### The density of SrLi2Nb2O7 (I4/mmm) as a function of biaxial strain in the (001) plane

This section reports on a search for the biaxial strain in the (001) plane at which SrLi2Nb2O7 (I4/mmm) attains a density of 4.547 g/cm³, with a tolerance of 0.006 g/cm³. All runs use PET-OMat-S in UPET. Only the settings -2, -1, 0, +1 and +2 % are open to calculation in the present work.

The initial run was made at +2 % and produced 4.426 g/cm³. It is established that stretching a crystal usually lowers its density. Given that the value so far is too low, the next setting to examine is 0 %, and its result is 4.481 g/cm³.

On a straight-line estimate through the last two results, the target lies at about -2.4 %. The next run was therefore made at -2 %, the nearest possible setting, and gave 4.544 g/cm³. The result is within the tolerance, so no further runs are required.